In this exercise we ask at which biaxial strain in the (0001) plane the effective hole mass of WMoS4 (P-6m2) reaches 0.623 mₑ, within 0.010 mₑ. We answer it with optB88-vdW calculations in CP2K 2026.2. Before these calculations, the crystal structures had been relaxed with PBE+D3(BJ). Only the settings -3, -1.5, 0, +1.5 and +3 % are open to us, so we work with these.

Run one is at 0 % and yields 0.671 mₑ.

That is too high. From one run we cannot tell which way to go, so we try +1.5 % next. It gives 0.616 mₑ.

That is close enough to the target of 0.623 mₑ, and we can stop.

To hit 0.623 mₑ exactly, interpolation between the runs suggests a setting of about +1.31 %.